### Finding which of the crystals of three elements reach a wanted minimum direct gap

Among 12 crystals of three elements, a crystal with a minimum direct gap of 2.27 eV is sought, with a tolerance of 0.20 eV. Each candidate is calculated in turn, using r2SCAN in VASP 6.6.1. The geometries used here come from an earlier relaxation with PBEsol. The candidates and their known mean atomic masses are listed below.

```
candidate	structure	mean atomic mass (u)
Ti3SiO8	Cmmm	25.0
AlPO4	P3_121	20.3
GaPO4	P3_121	27.4
InAlN2	R3m	42.5
Ca4GeBr4	P-43m	61.4
LiCu7O4	P2/m	43.0
ZnCdO2	R3m	52.4
WTeO6	P4/mbm	50.9
YScN2	P3m1	40.5
Y3TaO7	Cmcm	50.9
Mg5ZnS6	C2/m	31.6
Mg4TeSe3	P3m1	57.7
```

The choice of candidates rests on earlier results for crystals of three elements. In these, the minimum direct gap is mostly smaller where the mean atomic mass is higher. The first candidate is Y3TaO7. Its minimum direct gap comes out as 4.02 eV. Since the result lies above the target, a crystal with a higher mean atomic mass is taken next: Ca4GeBr4, at 61.4 u, which gives 0.75 eV. Line through the last two results: mean atomic mass ≈ 56.5 u. Nearest candidate left is Mg4TeSe3 at 57.7 u. It gives 2.33 eV. This value is within the tolerance. The search thus ends after three runs with this crystal.